# Targeting a prescribed shortest interatomic distance of Ni (fcc) via the pressure

The target is a shortest interatomic distance of 2.333 Å ± 0.008 Å for Ni (fcc). The pressure is varied and each setting is evaluated with PBE in the unnamed code. Calculations are available only at the following settings: -2, -1, 0, 1.8, 4.2, 9, 18 and 60 GPa.

Starting at 0 GPa, the calculation returns 2.490 Å. The result so far is too high. Given that pressure usually brings the atoms closer together, 9 GPa is chosen next and yields 2.454 Å. A straight line through the last two runs reaches the target at about 39.2 GPa. The nearest available setting, 60 GPa, gives 2.335 Å. This meets the target of 2.333 Å within tolerance, and the search stops.